## Finding the biaxial strain in the (100) plane at which TaNbAsP (Imm2) reaches a target mean nearest-neighbour distance

We look for the biaxial strain in the (100) plane that brings the mean nearest-neighbour distance of TaNbAsP (Imm2) to 2.566 Å (tolerance 0.001 Å), calculating with PBE in Quantum ESPRESSO 7.5. Only a fixed set of settings can be run here: -0.5, 0, +0.5 and +1 %.

The first run, at +1 %, gives 2.570 Å. So far the result is too high. We know that stretching a crystal usually moves its atoms apart. That points to +0.5 %, which gives 2.566 Å. Close enough to the target of 2.566 Å. The search ends after two runs.